The task is to find which of 9 crystals that contain gallium has a minimum direct gap of 1.656 eV, give or take 0.090 eV. Each candidate is calculated in turn with PBE, using CP2K 2026.2. The crystal structures used here had been relaxed beforehand with a different method, PBEsol.

To guide the choice, the table below gives the mean atomic mass of each candidate, which is known in advance.

```
candidate	structure	mean atomic mass (u)
AlGa2In2P5	R3m	55.09
Al7GaN8	P4/mmm	23.17
Al2Ga3Sb4P	Imm2	78.11
CaZrGa2O6	R32	36.67
ScAl2GaO6	I-42m	26.46
Al2GaN3	Pmmn	27.62
AlGa2BN4	Pm	29.16
Zn2GaAgO4	P2/m	46.54
GaBiO3	Imma	65.34
```

The choice of candidates is guided by what earlier results show for crystals that contain gallium: a higher mean atomic mass usually comes with a smaller minimum direct gap.

For CaZrGa2O6, tried first, the minimum direct gap is 3.526 eV.

To bring the value down toward the target, we take GaBiO3, with a higher mean atomic mass of 65.34 u. Its result is 1.817 eV.

The last result lies above the target, which calls for a higher mean atomic mass. The candidate Al2Ga3Sb4P, at 78.11 u, yields 0.340 eV.

No crystal turns up at the end of this search. What the calculations have shown, combined with the rule used to pick candidates, is that the right mean atomic mass should fall between 65.34 u and 78.11 u. None of the candidates still untested has a value in that interval. Among the three runs carried out, GaBiO3 came nearest, at 1.817 eV.